**Search over pressure for a chosen volume per atom of ZnSiN2 (P3m1)**

Goal: find the pressure that brings the volume per atom of ZnSiN2 (P3m1) to 9.792 Å³, give or take 0.020 Å³. Method: LDA, code: CP2K. The setup allows runs at 0, 3, 6 and 9 GPa and at nothing in between.

A first calculation at 6 GPa yields 9.919 Å³. The current result is too high. It helps to recall that pressure lowers the volume per atom. Following that, we moved to 9 GPa, with a result of 9.788 Å³. That is within the tolerance, so the search ends here.